Among 9 crystals of space group P4/mmm, I looked for one with a density of 12.29 g/cm³, within 0.30 g/cm³, calculating the density with r2SCAN in the unnamed code for one candidate at a time.

Each candidate's mean atomic mass, known in advance, is given below:

| candidate | mean atomic mass (u) |
|---|---|
| NaLaSn2O6 | 49.5 |
| In4AgAu | 127.4 |
| ZrSnPb2O6 | 72.0 |
| AlNi2Ge | 54.2 |
| InNiCuAg | 86.2 |
| NbW3 | 161.1 |
| ZrTiPb2O6 | 64.9 |
| Al4CuIr5 | 113.3 |
| MgPbSeS | 85.6 |

To choose the next candidate, I relied on earlier results for crystals of space group P4/mmm: those with a higher mean atomic mass mostly show a higher density.

The first calculation, for ZrSnPb2O6, gave 8.56 g/cm³. That is too low, so I took a crystal with a higher mean atomic mass next: Al4CuIr5, with a mean atomic mass of 113.3 u. It gave 14.15 g/cm³. That is too high, so I took a crystal with a lower mean atomic mass next: InNiCuAg, with a mean atomic mass of 86.2 u. It gave 9.66 g/cm³. I regret that the search ended without finding a crystal that meets the requirement. By the rule that guided it and by the results obtained, the mean atomic mass of the wanted crystal should fall between 86.2 u and 113.3 u. No untried candidate lies in that interval. Of all the crystals computed, Al4CuIr5 came closest, with 14.15 g/cm³.